Which biaxial strain in the (0001) plane puts the volume per atom of CdSe (wurtzite) at 29.308 Å³, allowing 0.050 Å³ either way? Runs with PET-MAD-S 1.6 in UPET 0.3.1 provide the answer. Runs were possible at a fixed set of values, namely -1.6, -0.8, 0, +0.8 and +1.6 %.

The search begins at 0 %, which gives 28.839 Å³. The value stands too low at this point. Because stretching a crystal usually gives it more volume, the right move is clear. The search goes to +1.6 %. There it finds 29.339 Å³. It lies within the tolerance of the target. No further run is needed.